Here is how I looked for the share of Zn replaced by Hg that brings the longitudinal speed of sound of ZnSe (wurtzite) to 3.014 km/s, within 0.060 km/s. All runs used Stillinger-Weber in LAMMPS. Only 0, 25, 50, 75 and 100 % are available as settings for these runs.

Starting at 75 %, the calculation gave 3.311 km/s.

The value was above the target, so I added a run at 25 % to see the direction. That gave 4.097 km/s.

A straight line through the last two runs reaches the target at about 94 %. The nearest setting available is 100 %, which gave 3.050 km/s.

Since that falls inside the tolerance, no further runs were needed. In total it took three runs.

Below is a table of all the runs described above, in the order I made them.

```
share replaced (%),longitudinal speed of sound (km/s)
75,3.311
25,4.097
100,3.050
```